This brief searches 11 crystals of space group P3m1 for a maximum zone-centre phonon frequency without LO shift of 738.7 cm⁻¹ within 20.0 cm⁻¹. Candidates are calculated one by one with PBE in the unnamed code.

The table sets out the bulk modulus of every candidate, as known from earlier calculations.

\begin{tabular}{lr}
\hline
candidate & bulk modulus (GPa) \\
\hline
Zn3TeS2 & 56.9 \\
MgZn2Se3 & 51.9 \\
Zn2Hg2SeS3 & 53.9 \\
Si2SnC5 & 177.0 \\
GaIn2Sb2P & 44.6 \\
Mg4SiSn3P8 & 53.3 \\
Si5GeC6 & 206.0 \\
ScAl2InN4 & 154.5 \\
GaInAs2N4 & 108.7 \\
Mg3ZnHg2Se6 & 45.1 \\
ZrHfNbN3 & 269.7 \\
\hline
\end{tabular}

Earlier results suggest that, within crystals of space group P3m1, the maximum zone-centre phonon frequency without LO shift is mostly higher where the bulk modulus is higher. This informs the next choice.

1. A first calculation, for MgZn2Se3, gives 297.3 cm⁻¹.
2. Too low, so the search moves to a higher bulk modulus and takes Si2SnC5, with 177.0 GPa. The result is 966.5 cm⁻¹.
3. The straight line through the two latest results meets the target at a bulk modulus near 134.4 GPa. The next candidate, ScAl2InN4 (154.5 GPa), returns 735.7 cm⁻¹.

The result is close enough to the target, and the search among crystals stops here.